**Locating the biaxial strain in the (0001) plane that yields a desired in-plane stress for GaP (R-3m)**

This section locates the biaxial strain in the (0001) plane at which the calculated in-plane stress of GaP (R-3m) equals 1.29 GPa, within 0.30 GPa. All runs use PBEsol in VASP. Only the settings -1.5, -0.75, +0.75 and +1.5 % are admissible for the calculations.

The search begins at -1.5 %, with a result of -3.01 GPa. +0.75 % is chosen next because the value is too low and more stretching needs more tensile stress. This run gives 1.37 GPa. The result is close enough to the target of 1.29 GPa, so no further runs are needed.